We search 9 crystals that contain gallium for one whose effective hole mass equals 0.15 mₑ within 0.01 mₑ. Each candidate requires a calculation with PBE+D3, carried out in GPAW. The geometries entering these calculations come from an earlier relaxation with PBE+D3(BJ). Earlier calculations give the minimum direct gap for each candidate, as shown below.

```
candidate   structure  minimum direct gap (eV)
Ga3InSe4         P3m1                     0.56
Ga4TeSe3         P3m1                     0.45
Ga2SbBr            Cm                     0.63
GaInTeSe          R3m                     0.37
GaIn2Se2S          Cm                     0.41
GaIn2Se3           Cm                     0.41
Ga3InSe3S        P3m1                     0.69
Ga3InTeSe3       P3m1                     0.38
GaInS2            R3m                     0.94
```

For crystals that contain gallium, earlier results indicate that a larger minimum direct gap mostly goes with a larger effective hole mass, and the choice of candidates is guided by this.

The calculation for Ga2SbBr, the first candidate, yields 0.72 mₑ. The value is above the target, which points to a smaller minimum direct gap. Accordingly, GaInTeSe (minimum direct gap 0.37 eV) is calculated and gives 0.13 mₑ. A straight line through the last two results puts the target at a minimum direct gap of about 0.38 eV. Of the remaining candidates, Ga3InTeSe3 comes nearest (0.38 eV), and it gives 0.13 mₑ. The value is below the target, which points to a larger minimum direct gap. Accordingly, GaIn2Se2S (minimum direct gap 0.41 eV) is calculated and gives 0.16 mₑ. The result falls within the tolerance, and the search among the crystals stops here after four runs.